# Search over biaxial strain in the (001) plane for a target band gap of GeO2 (rutile)

We look for the biaxial strain in the (001) plane that brings the band gap of GeO2 (rutile) to 1.169 eV, to within 0.005 eV, with PBE calculations run in Quantum ESPRESSO 7.5. Only 0, +0.5, +1 and +1.5 % are available as settings for the runs.

We start at 0 % and obtain 1.242 eV. The first run used an end setting of the range and its result was too high, so only settings on one side remain. The next is +0.5 %, which gives 1.208 eV. The linear estimate from the last two runs is about +1.07 %, so the next run is at +1 %, the closest available setting: 1.180 eV. The step was in the right direction but fell short. Continuing to +1.5 % gives 1.157 eV. The search ends without a match. +1 % and +1.5 % are adjacent settings whose results bracket 1.169 eV, but neither is within the tolerance. Closest: +1 %, giving 1.180 eV. A straight line between the two reaches the target near +1.24 %.